Sought is the crystal among 14 crystals that contain iridium with a density of 11.43 g/cm³, within 0.50 g/cm³. The density is calculated one candidate at a time with SCAN in VASP.

The candidates are listed with their known mean atomic mass.

| candidate | mean atomic mass (u) |
|---|---|
| RhIr (P4/mmm) | 147.56 |
| Ni2IrSi6 (P-3m1) | 53.12 |
| Ba2LaIrO6 (R-3) | 70.18 |
| NbIr3 (P6_3/mmc) | 167.39 |
| MnIr3 (P6_3/mmc) | 157.90 |
| V2NiIrSi2 (R3m) | 68.16 |
| LuIr3B2 (P6/mmm) | 128.88 |
| IrS2 (rutile) | 85.45 |
| AuIrGe2 (Pmn2_1) | 133.61 |
| NbIr3 (Cu3Au type) | 167.39 |
| Nb3Ir (Pm-3n) | 117.73 |
| IrO2 (rutile) | 74.74 |
| ScHfIr4 (F-43m) | 165.39 |
| PtIr (R-3m) | 193.65 |

Earlier results for crystals that contain iridium show that those with a higher mean atomic mass mostly have a higher density. This is used to guide the choice of candidates.

First, PtIr is calculated. Its density is 22.68 g/cm³. Too high. A lower mean atomic mass is chosen next, that of IrS2 (85.45 u), which yields 8.26 g/cm³. The linear estimate based on the last two results is a mean atomic mass of 109.24 u. Nb3Ir, with 117.73 u, is the closest candidate left, and 11.66 g/cm³ is obtained. This crystal is therefore the one that was sought, and the search ends.